The search covers 10 films with (010) faces that contain silicon, looking for a work function of 4.884 eV within 0.040 eV, and each candidate is calculated individually with PBE in Quantum ESPRESSO.

Earlier calculations already give the mean nearest-neighbour distance for every candidate, as listed here:

```
candidate        crystal structure    film  mean nearest-neighbour distance (Å)
CoNiSi2(010)                Pmc2_1  17.5 Å                               2.2629
Ni2SiGe(010)                Pmc2_1  11.5 Å                               2.3059
TiSi(010)                     Pnma   5.5 Å                               2.4497
MoSi2C3(010)                  Imm2   9.7 Å                               1.8493
MnIrSi(010)                   Pnma   7.7 Å                               2.4377
YNbSi4(010)                   Amm2   7.3 Å                               2.5505
Pt2SiGe(010)                Pmc2_1  18.3 Å                               2.4284
W3SiGe5(010)                  Fmm2  14.1 Å                               2.5995
ZrNiSi2(010)                Pmn2_1  11.4 Å                               2.4417
Zr3Ru2WSi3(010)               Amm2  17.8 Å                               2.5795
```

Earlier results for films with (010) faces that contain silicon show that those with a larger mean nearest-neighbour distance mostly have a smaller work function, which helps guide the choice of the next candidate. The first candidate is Zr3Ru2WSi3(010), and its work function comes out at 3.920 eV. That is too low, so the next candidate should have a mean nearest-neighbour distance that is smaller: CoNiSi2(010), with 2.2629 Å. It gives 4.159 eV. As the result lies below the target, the search continues with MoSi2C3(010), where the mean nearest-neighbour distance is smaller at 1.8493 Å, and obtains 5.207 eV. Unfortunately this one ends without a hit. Every result so far, read together with the rule that steered the search, points to a mean nearest-neighbour distance between 1.8493 Å and 2.2629 Å, and none of the candidates we haven't tried yet lies in that range. For the record, MoSi2C3(010) came closest to 4.884 eV with 5.207 eV.